Setting the uniaxial stress of Zn4HgS5 (R3m) by varying the strain along [1-100] under uniaxial stress

At which strain along [1-100] under uniaxial stress does the uniaxial stress of Zn4HgS5 (R3m) come to -0.4 GPa, within 0.1 GPa? This is determined with MACE-MPA-0 in MACE. Calculations are available for -1, -0.5, +0.5 and +1 % only.

At +1 %, the first run yields 0.7 GPa. So far the value is too high. +0.5 % is tried next, since more stretching needs more tensile stress. It gives 0.4 GPa. A straight line through the last two runs reaches the target at about -0.83 %. The nearest available setting, -1 %, gives -0.7 GPa. The target is estimated at about -0.59 % by a straight line through the last two points. A run at -0.5 %, the nearest available setting, gives -0.4 GPa. The target of -0.4 GPa is met within the tolerance, and the search is stopped.